## Tuning the lattice thermal conductivity at 300 K of MgO (rock salt) by biaxial strain in the (110) plane

Calculations with PBEsol in Quantum ESPRESSO 7.5 are used to find the biaxial strain in the (110) plane at which the lattice thermal conductivity at 300 K of MgO (rock salt) comes to 49 W/(m K), to within 2 W/(m K). Calculations are available only at -1, 0, +1 and +2 %.

The first run, at 0 %, gives 54 W/(m K).

The value is higher than the target. To establish which way to proceed, a second calculation is performed at +2 %, which yields 39 W/(m K).

On a linear estimate from the last two points, the target would be met at about +0.7 %. A run at +1 %, the nearest setting available, gives 46 W/(m K).

The search ends without a setting that satisfies the tolerance. Settings 0 % and +1 % are neighbours, and the target of 49 W/(m K) lies between their results. Of these, +1 % comes closest, at 46 W/(m K). Interpolating linearly, the target would be reached near +0.6 %.